# Finding the pressure that gives LaFeSi (P4/nmm) a set density of states near the Fermi level

At which pressure does the density of states near the Fermi level of LaFeSi (P4/nmm) come to 0.892 states/eV per atom? We accept results within 0.005 states/eV per atom. The calculations use PBE in SIESTA 5.4.2. Before these calculations, the structures had been relaxed with a different method, PBEsol. The runs are limited to 0, 5, 10 and 15 GPa.

At 10 GPa, the first run gives 0.817 states/eV per atom. This is too low. One run does not show which way to go. So we make a second run at 0 GPa. It gives 0.894 states/eV per atom. That is close enough to the target of 0.892 states/eV per atom. The search stops here. To reach exactly 0.892 states/eV per atom, interpolation between the runs suggests a setting of about 0.26 GPa.